I looked for the pressure at which TaSbO5 (I4mm) has a density of 4.87 g/cm³, within 0.03 g/cm³. The runs used PBE in CP2K 2026.2. We can only run it at 0, 3, 6 and 12 GPa.

I started at 0 GPa. That gave 4.76 g/cm³.

So far the value is too low. Since pressure raises the density, the next setting should be 3 GPa. It gives 4.89 g/cm³. This lies within the tolerance of the target. The search took two runs.